Selecting from sheets that contain selenium by effective electron mass

Among 11 sheets that contain selenium, we look for an effective electron mass of 0.14 mₑ, allowing a tolerance of 0.02 mₑ. The effective electron mass is computed with rVV10 in the unnamed code, one candidate at a time.

For each candidate, the band gap from earlier calculations is given in the table below.

```
candidate           form  band gap (eV)
PbSeO3          3 layers            2.8
Ga4Se3S         4 layers            0.8
PtSn2Se3S3      2 layers            0.8
In2SeS          4 layers            0.5
GeSe            2 layers            1.1
Th2SeS5     single layer            1.5
ScSiSe3         2 layers            1.2
Bi3SbTe5Se  single layer            0.8
BiSbTeSe2   single layer            0.8
ScSbTe2Se   single layer            0.9
Mo2SeS3     single layer            1.6
```

For sheets that contain selenium, earlier results indicate that the effective electron mass is mostly larger when the band gap is larger. The search makes use of this.

1. Starting with Th2SeS5, we obtain an effective electron mass of 0.35 mₑ.
2. This is too high, so a crystal with a smaller band gap comes next: GeSe, whose band gap is 1.1 eV. It gives 0.18 mₑ.
3. The last two results define a straight line that reaches the target at a band gap of about 1.0 eV. The nearest candidate still available is ScSbTe2Se, with 0.9 eV, and its result is 0.26 mₑ.
4. Contrary to the rule of thumb, ScSbTe2Se takes the result further from the target. The band gap evidently does not decide alone, and we continue. With the result above the target, we continue with Ga4Se3S, whose band gap is smaller at 0.8 eV. It gives 0.13 mₑ.

This crystal is therefore the one that was sought, and the search ends after four runs.